## Searching crystals that contain molybdenum for a chosen volume per atom

Our task is to find a crystal. It should have a volume per atom of 16.264 Å³, within 0.300 Å³. The candidates are 17 crystals that contain molybdenum, and we calculate them one by one with PET-OMAD-S in UPET. We already know the mean atomic mass of each candidate. They are shown in the table below.

| candidate | mean atomic mass (u) |
|---|---|
| ZrMo5N6 (C2/m) | 54.6 |
| TaWMoAs3 (P3m1) | 114.3 |
| HfMoO4F2 (Pmmm) | 47.1 |
| TaMo2 (Fmmm) | 124.3 |
| TaWMoP3 (Cm) | 92.3 |
| PtRhMo6 (Pm-3) | 109.2 |
| Nb3Mo (Fm-3m) | 93.7 |
| Hf3Ti3Mo2N4 (C2) | 77.2 |
| MoSnH2O6 (R-3) | 31.3 |
| NbWMo2Ge8 (Pmmm) | 87.5 |
| TaW2Mo2C5 (P3m1) | 80.1 |
| TiMoN (P2_1/c) | 52.6 |
| Mg2WMoH4O10 (P1) | 27.4 |
| WMo5N6 (C2/m) | 62.3 |
| ZrMoP2 (Imm2) | 62.3 |
| Nb3Al2Mo3 (R32) | 77.6 |
| TiVMoN3 (P3m1) | 39.5 |

Here is a useful pattern from earlier results. Among crystals that contain molybdenum, the volume per atom is mostly larger when the mean atomic mass is higher. This guides the search. We start with Mg2WMoH4O10. The calculation gives 11.813 Å³. This result is too low. So we pick a crystal with a higher mean atomic mass. We choose Hf3Ti3Mo2N4, whose mean atomic mass is 77.2 u. It gives 13.277 Å³. The target is higher than this. We move to a crystal with a higher mean atomic mass. That is PtRhMo6, at 109.2 u. The result is 15.075 Å³. The result is below what we want. We turn to TaMo2, which has a higher mean atomic mass of 124.3 u. Its calculation gives 16.018 Å³. So this crystal matches the target of 16.264 Å³. We can stop the search now.